Using VASP 6.6.1 with PBE+D3(BJ), we determine the biaxial strain in the (0001) plane at which the minimum direct gap of PtSnS4 (P3m1) comes to 1.461 eV, allowing a tolerance of 0.008 eV. Runs are limited to -0.8, 0, +0.8 and +1.6 %, and no intermediate settings are available.

At +1.6 %, the starting point, the result is 1.364 eV.

A value that is too low at the outermost setting leaves only one direction for the search. The next run therefore used 0 %, and the value obtained was 1.466 eV.

The target value is thus reached within the tolerance, and the search ends at this point.

An interpolation between the runs places the exact value of 1.461 eV at about +0.078 %.